Goal: find which of 12 crystals that contain lead has a band gap of 0.9 eV, within 0.2 eV. The band gap is calculated for one candidate at a time with HSE06 in VASP. Before these runs, all structures were relaxed using r2SCAN.

For guidance, the known mean atomic mass of all candidates:

| candidate | mean atomic mass (u) |
|---|---|
| Pb8Te4SeS3 (I4/mmm) | 146.4 |
| Rb2PbSeSO6 (R-3m) | 53.2 |
| Pb6Te2SeS3 (C2/m) | 139.5 |
| ZnPb3Te4 (Cmmm) | 149.7 |
| SnPb (P-6m2) | 163.0 |
| Ca2Pb (antifluorite) | 95.8 |
| Sr2CrPbO6 (Fm-3m) | 53.0 |
| GePbP2 (I-42d) | 85.4 |
| ZnPbS2 (P-4m2) | 84.2 |
| ZrGe5Pb4 (I-4) | 128.3 |
| CaHf2PbO6 (P4/mmm) | 70.0 |
| HfTiPb2O6 (I4mm) | 73.7 |

Among crystals that contain lead, a higher mean atomic mass has mostly gone with a smaller band gap in earlier results, so that guides which candidate to try. The first candidate is Rb2PbSeSO6. Its band gap comes out as 4.5 eV. The value lies above the target. A higher mean atomic mass is called for, and Pb6Te2SeS3, at 139.5 u, gives 1.0 eV. Close enough to 0.9 eV, so this crystal is the one looked for.